Which pressure gives CrW2MoO12 (Imm2) a volume per atom of 12.901 Å³, within 0.060 Å³? Calculations with PBEsol in VASP settle this. We can run the calculations only at 0, 4, 8 and 16 GPa.

At 0 GPa, the first calculation yields 13.638 Å³. With the value too high, we turn to 4 GPa, because pressure lowers the volume per atom. This run gives 13.196 Å³. From the last two runs, a linear estimate gives about 6.7 GPa. The nearest setting we can use is 8 GPa, and it gives 12.887 Å³. That is within the tolerance, so no further runs are needed.